Among 15 crystals of space group I4/mmm, the one with a formation energy of -1.003 eV/atom, within 0.090 eV/atom, was sought by calculating one candidate after another with LDA in VASP. Previous calculations supply the mean nearest-neighbour distance for all candidates, listed in the table that follows.

```
candidate,mean nearest-neighbour distance (Å)
Zr2TiN3,2.1602
Cu5Ag3,2.6258
HfNb2CN2,2.1984
ZrTa2C3,2.2175
Zr2HfN3,2.2315
W2Ge3,2.6579
NbAs2,2.7362
NiAuSn,2.6394
KZn2Al2,2.7287
TaAl3,2.6893
Ta2CuIr,2.7500
TiCo2Si2,2.3005
HfTi2CN2,2.0951
Ti3MoC4,2.1259
Hf4TaC5,2.2477
```

Since earlier results for crystals of space group I4/mmm mostly pair a larger mean nearest-neighbour distance with a higher formation energy, candidates were chosen with this in mind.

The first candidate is Cu5Ag3, whose formation energy comes out as 0.105 eV/atom. Being too high, the result leads to Hf4TaC5, a candidate with a smaller mean nearest-neighbour distance of 2.2477 Å. Its calculation gives -0.980 eV/atom. This is the crystal that was sought, and the search ends here.